Using GPAW with PBEsol, we search for the share of Zn replaced by Cd that brings the band gap of ZnTe (zinc blende) to 1.253 eV within 0.030 eV. Only the settings 0, 25, 50, 75 and 100 % are admissible for the calculations.

The first run, at 25 %, gives 1.045 eV. Too low, but a single point leaves the direction open, so a second run follows at 50 %. It yields 0.860 eV. That step was in the wrong direction. A run on the opposite side, at 0 %, yields 1.270 eV. The result is close enough to the target of 1.253 eV, so no further runs are needed. An interpolation between runs gives about 1.9 % for exactly 1.253 eV.